## Setting the Fermi velocity of TiAl2Ag (P4/mmm) by varying the pressure

Which pressure gives TiAl2Ag (P4/mmm) a Fermi velocity of 4.53 ×10⁵ m/s, within 0.01 ×10⁵ m/s? We address this with PBE calculations in GPAW. Calculations are available only at 0, 1.5, 3, 4.5 and 6 GPa.

The initial setting is 6 GPa. It yields 4.61 ×10⁵ m/s. The opening run, at an extreme setting, returns too high a value. This leaves settings on one side only. With 3 GPa, the result is 4.55 ×10⁵ m/s. We draw a straight line through the last two results. It reaches the target at about 2.0 GPa. At 1.5 GPa, the nearest option, we obtain 4.52 ×10⁵ m/s. This agrees with the target within the tolerance, and the search ends.

The full sequence of runs is summarized below.

```
pressure (GPa),mean Fermi velocity (×10⁵ m/s)
6,4.61
3,4.55
1.5,4.52
```